This part records a search among 13 crystals of space group P3m1 that contain tellurium for a minimum direct gap of 1.6 eV, within 0.1 eV. Each candidate was calculated on its own with r2SCAN in the unnamed code. The table below lists the formation energy of each candidate, taken from earlier calculations.

| candidate | formation energy (eV/atom) |
|---|---|
| MgHg2Te3 | -0.48 |
| Zn6TeSe5 | -0.78 |
| Zn6Te3Se2S | -0.68 |
| Cd3TeSe2 | -0.68 |
| MgZn2Te3 | -0.71 |
| Cd4TeSe3 | -0.70 |
| LiInTe2 | -0.66 |
| Cd4Te2SeS | -0.65 |
| Mg3Te2Se | -1.17 |
| MgZn3Te4 | -0.67 |
| Zn3Te2S | -0.64 |
| BeCd5Te4Se2 | -0.56 |
| Zn2Cd2Te3Se | -0.57 |

The choice of candidates follows earlier results for crystals of space group P3m1 that contain tellurium: there, those whose formation energy is higher mostly have a minimum direct gap that is smaller.

1. First I calculated MgHg2Te3 and got 0.2 eV.
2. That is too low, so I moved to a crystal with a lower formation energy: Zn6TeSe5, at -0.78 eV/atom. It gave 1.0 eV.
3. To bring the value up, I turned to a crystal with a lower formation energy. That was Mg3Te2Se, at -1.17 eV/atom, which gave 2.5 eV.

After three runs, I stopped the search without a match. Judging from the results so far and the rule that guided the search, the wanted crystal should have a formation energy between -1.17 eV/atom and -0.78 eV/atom, but none of the untried candidates lies in that range. The closest result was that of Zn6TeSe5, at 1.0 eV.